The aim here is to find the strain along [110] under uniaxial stress at which TmVO4 (I4_1/amd) has a transverse strain of 0.4 %, within 0.1 %. The calculations use PET-OMat-S in UPET. Runs exist for -2, -1, +1 and +2 % and for no other settings.

We start at -2 %, which gives 0.8 %. The value so far is too high. Since a crystal that is stretched in one direction usually shrinks across it, the next setting to try is -1 %, which gives 0.4 %. That counts as a match for the target, and the search ends here after two runs.